### Finding a crystal with a chosen mean nearest-neighbour distance among crystals that contain hafnium

Among 14 crystals that contain hafnium, we want the one that reaches a mean nearest-neighbour distance of 1.6454 Å, within 0.0200 Å. We compute the mean nearest-neighbour distance with rSCAN in VASP, one crystal after another.

We start with what we have, the mean atomic mass of every candidate:

```
candidate       structure  mean atomic mass (u)
HfVN2               P-6m2                    64
HfSi2O6              C222                    37
ZrHf2Pb3O9         P4/mmm                    81
HfTi2Ni2Si3            Pm                    59
HfB                  Cmcm                    95
Hf3AlC              Pm-3m                   115
HfPtGe       half-Heusler                   149
HfSiC2               P3m1                    58
HfTiV2O8             C222                    38
Zr2Hf2VN5            R-3m                    66
Zr2HfO6             P-3m1                    51
HfTiN2              P-6m2                    64
HfTi3Si3Ge             Pm                    60
HfGeO4              I-4m2                    53
```

For crystals that contain hafnium, earlier results tell us something useful: when the mean atomic mass is higher, the mean nearest-neighbour distance is mostly larger too. So we let the mean atomic mass steer the search. The first candidate is HfGeO4, which gives 1.9195 Å. Since we're above the target, we try HfSi2O6, with its lower mean atomic mass of 37 u. It gives 1.6471 Å. This crystal fits 1.6454 Å, and the search ends here after two runs.